This section searches 9 films that contain silicon for one with a work function of 3.94 eV, within 0.03 eV, calculating one candidate at a time with PBEsol in the unnamed plane-wave code.

Known values of mean nearest-neighbour distance, from earlier calculations, are collected in the table below for all candidates.

```
candidate       crystal structure                    film  mean nearest-neighbour distance (Å)
TiSi(100)                    Cmmm                   7.2 Å                                2.616
HfTiSi2(100)               Pmn2_1                   3.7 Å                                2.510
Ni2Pd4Si3(010)               Amm2                  21.2 Å                                2.349
CaCo2Si2(100)              I4/mmm                  11.5 Å                                2.374
CoNiSi2(010)               Pmc2_1                   5.7 Å                                2.208
CoNiSiGe(100)                P2_1                   9.0 Å                                2.279
Ta2Si(100)                 I4/mcm                   9.2 Å                                2.582
MoSiGe(001)                     –  8 Å, Ge at the surface                                2.596
NiSi(001)                   P2_13                   8.9 Å                                2.308
```

Earlier results for films that contain silicon show that those with a larger mean nearest-neighbour distance mostly have a smaller work function. This guides the choice of candidates.

For NiSi(001), the first candidate, the result is 4.80 eV. Since the result is too high, the next candidate has a larger mean nearest-neighbour distance. TiSi(100), with 2.616 Å, gives 3.95 eV. That is close enough to 3.94 eV, so the search stops after two runs.